The task is to find, among 14 films with (10-10) faces, a crystal whose surface energy is 0.7 J/m² within 0.1 J/m². The calculations use PBE in VASP 6.6.1. They are done one candidate at a time. The following table lists the mean nearest-neighbour distance of the candidates. All values come from earlier calculations.

| candidate | crystal structure | film | mean nearest-neighbour distance (Å) |
|---|---|---|---|
| Ti2AlC(10-10) | P6_3/mmc | 10.6 Å | 2.257 |
| Ti(10-10) | hcp | 12.7 Å | 2.842 |
| Pd(10-10) | hcp | 19.2 Å | 2.739 |
| TiCuSn(10-10) | P6_3mc | 7.7 Å | 2.681 |
| NiRu(10-10) | R-3m | 4.5 Å | 2.469 |
| NiAgSn2(10-10) | P-3m1 | 3.6 Å | 2.614 |
| CuAuSb2(10-10) | P-3m1 | 3.8 Å | 2.667 |
| Al5Mo(10-10) | P6_322 | 12.8 Å | 2.698 |
| Ag(10-10) | P6_3/mmc | 7.6 Å | 2.887 |
| HfSi(10-10) | NiAs type | 9.7 Å | 2.674 |
| AlGa2N3(10-10) | P-3m1 | 7.7 Å | 1.951 |
| CdTe(10-10) | wurtzite | 4.0 Å | 2.798 |
| ZrTi2N3(10-10) | P-3m1 | 5.4 Å | 1.957 |
| CoRu(10-10) | P-3m1 | 4.6 Å | 2.473 |

Earlier results for films with (10-10) faces show a trend. Those with a larger mean nearest-neighbour distance mostly have a lower surface energy. We use this to guide the choice.

The first candidate is Pd(10-10). Its surface energy comes out as 1.3 J/m². Above the target, so we move to a larger mean nearest-neighbour distance. Ti(10-10) (2.842 Å) yields 2.0 J/m². This goes against the rule of thumb: Ti(10-10) lies further from the target. The mean nearest-neighbour distance alone does not decide the outcome. We go on. We are above the target. We pick a crystal with a larger mean nearest-neighbour distance. That is Ag(10-10), with 2.887 Å, and it gives 0.8 J/m². The target was 0.7 J/m². This crystal meets it, so the search stops here.